The goal is a mean nearest-neighbour distance of 3.007 Å for GeBiSbTe4 (I-4m2), within 0.002 Å. We change the pressure and calculate the mean nearest-neighbour distance with r2SCAN, using the unnamed code. Only the settings 0, 0.5, 1 and 2 GPa can be used for the runs.

The first run is at 0 GPa. It gives 3.032 Å.

The value so far is too high. Since pressure usually brings the atoms closer together, we move to 1 GPa. It gives 3.007 Å.

This is close enough to 3.007 Å. We stop after two runs.